## Searching over shear strain between [010] and [001] for a target band gap in TiO2 (Pbca)

The task is to find the shear strain between [010] and [001] at which TiO2 (Pbca) has a band gap of 2.89 eV. A result within 0.01 eV counts. We use LAK in VASP 6.6.1. Keep in mind where the structures come from. They were relaxed earlier with r2SCAN. We can only run the calculation at a fixed set of settings. These are 0, +1.8, +3.6 and +5.4 %.

We begin with a run at +1.8 %. It returns 2.83 eV. Too low. We need a second point to see which way the value moves. At +5.4 % it is 2.93 eV. A linear estimate from the last two runs puts the target near +4.0 %. We take the closest setting we have, +3.6 %. The result is 2.87 eV. The search ends without a match. Settings +3.6 % and +5.4 % are neighbours, and the target of 2.89 eV falls between their results. Neither result is close enough. The nearer one is +3.6 %, at 2.87 eV. Drawing a straight line between them, we would expect the target at about +4.2 %.